**Biaxial strain in the (110) plane needed for a target minimum direct gap in GaN (zinc blende)**

GaN (zinc blende): vary biaxial strain in the (110) plane until the minimum direct gap is 1.85 eV (tolerance 0.02 eV). Calculated with PBEsol+D3(BJ) using the unnamed plane-wave code. Runs are available only at -1.2, 0, +1.2 and +2.4 %.

Run 1, at 0 %: 1.81 eV. Low by more than the tolerance. Second point at +2.4 %: 1.41 eV.

Reverse direction, to -1.2 %: 1.85 eV. That meets the tolerance. No further runs needed.